Which of 10 crystals of three elements has a minimum direct gap of 3.3 eV, within 0.2 eV? To answer this, the candidates are calculated one at a time with PBE0 in VASP. Before these calculations, the structures were relaxed with LDA.

The mean atomic mass is already known for all candidates. It is given in the table below.

\begin{tabular}{lr}
\hline
candidate & mean atomic mass (u) \\
\hline
Na2Ca3Te4 (P-43m) & 75.18 \\
TiSi2O6 (C222) & 22.23 \\
GaInP2 (P-4m2) & 61.62 \\
BaTiO3 (Amm2) & 46.64 \\
MgZn2S3 (P3m1) & 41.87 \\
Mg2SeS (P3m1) & 39.91 \\
BaTiO3 (P4mm) & 46.64 \\
PbZrO3 (P4mm) & 69.28 \\
Sc3GaO6 (R3) & 30.06 \\
GePbTe2 (R3m) & 133.76 \\
\hline
\end{tabular}

Earlier work on crystals of three elements gives a rule. A higher mean atomic mass mostly means a smaller minimum direct gap. The search follows this rule.

First, Sc3GaO6 is calculated. The result is 7.2 eV. The result is too high. The next candidate is Na2Ca3Te4, with a higher mean atomic mass of 75.18 u. It gives 4.5 eV. This lies above the target. A crystal with a higher mean atomic mass is tried next: GePbTe2, at 133.76 u. The result is 1.4 eV. The wanted mean atomic mass lies between 75.18 u and 133.76 u, judging by the results and the rule that guided the search. No untried candidate falls in this range. The search therefore ends here, after three runs. The closest value was 4.5 eV, for Na2Ca3Te4.